Which of 13 crystals of space group Pmm2 has a mean nearest-neighbour distance of 2.55 Å, within 0.02 Å? We calculate the mean nearest-neighbour distance one candidate at a time with PBEsol in VASP. Known values of mean atomic mass for all candidates:

| candidate | mean atomic mass (u) |
|---|---|
| TiTaAl3Co6Ni | 60.2 |
| InCuSn2O6 | 51.2 |
| Al2InBSb2AsP | 66.1 |
| Al2In2P3N | 48.8 |
| Nb4CN3 | 53.2 |
| GaIn3As4 | 89.2 |
| Cu2AgSn | 88.4 |
| BaSrHf2O6 | 67.8 |
| Ga2In2SbP3 | 73.0 |
| VMnNi6 | 57.3 |
| CuAuIBr | 116.8 |
| TiMoSnC | 68.6 |
| CsRb3Na2O6 | 44.3 |

Among crystals of space group Pmm2, a higher mean atomic mass has mostly gone with a larger mean nearest-neighbour distance in earlier results, and the search uses this as a guide.

For TiTaAl3Co6Ni, the first candidate, the result is 2.46 Å. With the result too low, we turn to TiMoSnC, which has a higher mean atomic mass (68.6 u). Result: 2.20 Å. Against expectation, TiMoSnC took the value away from the target. Clearly more than mean atomic mass matters here, and the search goes on. With the result too low, we turn to GaIn3As4, which has a higher mean atomic mass (89.2 u). Result: 2.55 Å. Here the search ends, since this is the crystal that was looked for.